The question is which of these 11 crystals that contain calcium has a maximum zone-centre phonon frequency without LO shift of 1205 cm⁻¹, within 20 cm⁻¹. The maximum zone-centre phonon frequency without LO shift is calculated with PBE in Quantum ESPRESSO 7.5, one candidate at a time.

Earlier calculations give the volume per atom for every candidate, listed below.

| candidate | structure | volume per atom (Å³) |
|---|---|---|
| Ca3SnSe | Pm-3m | 32.58 |
| CaLiGaF6 | P-31c | 12.67 |
| CaAl2Si2 | P-3m1 | 21.17 |
| CaZnCdS3 | P3m1 | 25.62 |
| CaLiAlF6 | P-31c | 12.12 |
| CaCl2 | Pnnm | 28.98 |
| CaSnB2O6 | R-3 | 11.33 |
| Ca3PCl3 | Pm-3m | 26.56 |
| Ca3CdF8 | Pm-3m | 13.91 |
| RbCaIBr2 | Pmma | 40.87 |
| CaO | rock salt | 14.09 |

Earlier results for crystals that contain calcium show that those with a larger volume per atom mostly have a lower maximum zone-centre phonon frequency without LO shift. That guides the choice of the next candidate.

The first candidate is CaAl2Si2, with a maximum zone-centre phonon frequency without LO shift of 375 cm⁻¹.

The last result lies below the target. Going to a smaller volume per atom, the choice is CaSnB2O6 with 11.33 Å³, giving 1200 cm⁻¹.

This is close enough to 1205 cm⁻¹, and the search ends here after two runs.